### How the biaxial strain in the (0001) plane must be set to reach the wanted in-plane stress in MgZn4S5 (R3m)

Task: determine the biaxial strain in the (0001) plane for which the in-plane stress of MgZn4S5 (R3m) equals 1.801 GPa to within 0.400 GPa, using PBEsol calculations in VASP. Calculations can only be run at the following settings: -3, -1.5, +1.5 and +3 %.

At -3 % the result is -4.676 GPa. So far the result is too low, and more stretching needs more tensile stress. This points to +1.5 %, where we obtain 2.059 GPa. The result agrees with the target of 1.801 GPa within the tolerance, so no further runs are needed.